### Volume per atom of KZnAs (P6_3/mmc) as a function of strain along [0001] under uniaxial stress

The target is a volume per atom of 27.54 Å³ for KZnAs (P6_3/mmc), to within 0.02 Å³. The setting varied is strain along [0001] under uniaxial stress, and each run uses PET-OMat-S in UPET 0.3.1. Of all possible settings, only 0, +0.5, +1 and +1.5 % are covered by calculations.

A first calculation at 0 % returns 27.42 Å³. It is known that stretching a crystal usually gives it more volume. With the current value too low, the next run uses +0.5 % and yields 27.54 Å³. With that, the result lies within the tolerance, and the search stops after two runs.